# Finding a suitable maximum zone-centre phonon frequency without LO shift among crystals that contain iron

Among 10 crystals that contain iron, we look for one with a maximum zone-centre phonon frequency without LO shift of 288.76 cm⁻¹, within 10.00 cm⁻¹. The maximum zone-centre phonon frequency without LO shift is calculated with PET-OMat-S using UPET, for one candidate after another. The mean atomic mass is already known for every candidate and is listed in the table below.

\begin{tabular}{lrr}
\hline
candidate & structure & mean atomic mass (u) \\
\hline
FeNiPtMo & P4mm & 101 \\
FeNiB & Ima2 & 42 \\
VFe2 & CdI2 type & 54 \\
InFeCuMo & P4mm & 83 \\
CrFeO3 & R-3 & 31 \\
Fe2NiPdB2 & Cm & 50 \\
Sc2FeNiO6 & R3 & 30 \\
MnFeNi4Pt2 & P-4m2 & 92 \\
Fe4Ni3Pt & I4/mmm & 74 \\
Fe2CoPtB2 & Pma2 & 65 \\
\hline
\end{tabular}

The choice is guided by earlier results for crystals that contain iron. In these, a higher mean atomic mass mostly comes with a lower maximum zone-centre phonon frequency without LO shift.

The search starts with Sc2FeNiO6, which gives 586.64 cm⁻¹. Too high. Fe4Ni3Pt, with a higher mean atomic mass of 74 u, comes next. It yields 293.43 cm⁻¹. That is close enough to 288.76 cm⁻¹, and the search ends with this crystal.